Calculations with PBEsol in VASP 6.6.1 are used to find which of 9 point defects in crystals that contain aluminium has a substitution energy of 0.56 eV to within 0.10 eV, treating one candidate at a time. The table below lists the change in volume per atom of each candidate, as obtained in earlier calculations.

| candidate | crystal structure | defect | change in volume (%) |
|---|---|---|---|
| AlBSb2 | R3m | Ga-doped, cell of 28 atoms | -0.256 |
| GaAlSb2 | R3m | Cd-doped, cell of 28 atoms | 0.792 |
| ScAl2InO6 | P-3m1 | Zn-doped, cell of 30 atoms | 1.679 |
| TiTaAl12Mo2 | I4/mmm | Ga-doped, cell of 32 atoms | 0.022 |
| AlGa2SbAs2 | Pmn2_1 | P-doped, cell of 24 atoms | -2.910 |
| AlGaIn2As4 | R3m | Pb-doped, cell of 32 atoms | 2.664 |
| Al3Pt2 | P-3m1 | Pd-doped, cell of 30 atoms | -0.039 |
| Al2O3 | R-3c | Ga-doped, cell of 40 atoms | 0.848 |
| Ti2NbAl9 | C2/m | Sn-doped, cell of 36 atoms | 1.046 |

Earlier results for point defects in crystals that contain aluminium show that those with a larger change in volume per atom mostly have a higher substitution energy. This guides the choice of candidates.

The first candidate is Ga-doped Al2O3, with a calculated substitution energy of 3.09 eV.

Because the result lies above the target, the choice falls on a crystal with a smaller change in volume per atom, namely Ga-doped AlBSb2 (-0.256 %). The calculated value is -0.15 eV.

Joining the last two results by a straight line places the target near a change in volume per atom of -0.014 %. Among the candidates left, Pd-doped Al3Pt2 (-0.039 %) is the closest, and its calculation yields 0.51 eV.

The crystal thus meets the target of 0.56 eV, and the search concludes.